In this exercise we look for the biaxial strain in the (110) plane at which IrO2 (rutile) has a mean nearest-neighbour distance of 1.987 Å, within 0.001 Å. The calculations are done with MACE-MPA-0 in MACE. Runs are available only at 0, +0.5, +1 and +1.5 %, and no intermediate settings may be used.

Our first run is made at 0 %, and it gives 1.982 Å.

At this stage the value is too low. It is known that stretching a crystal usually moves its atoms apart, and so the setting +1 % should bring the value closer to the target. The run gives 1.991 Å.

A linear estimate from the last two points puts the target at roughly +0.56 %, so the next run is at +0.5 %, the nearest setting we can use. It yields 1.986 Å.

That is close enough to 1.987 Å to meet the tolerance, and the search is therefore finished.